The aim is to find the biaxial strain in the (001) plane at which WO3 (ReO3 type) has an in-plane stress of -10.6 GPa, to within 2.0 GPa. Each run uses PBE in VASP 6.6.1. Only the settings -2, -1, +1 and +2 % can be computed.

The search begins at +2 %, which gives 11.4 GPa. So far the result is too high. It is known that more stretching needs more tensile stress. The search therefore moves to +1 %, which gives 6.1 GPa.

By a linear estimate from the two most recent runs, the target lies at about -2.2 %. At -2 %, the nearest available setting, the result is -14.6 GPa. A straight line through the last two runs reaches the target at about -1.4 %. The nearest available setting is -1 %, which gives -6.9 GPa. The search ends without a match. Settings -2 % and -1 % are neighbours, and their results bracket the target of -10.6 GPa. Neither is within the tolerance. The nearest result is -6.9 GPa, from -1 %. Linear interpolation places the target at about -1.5 %.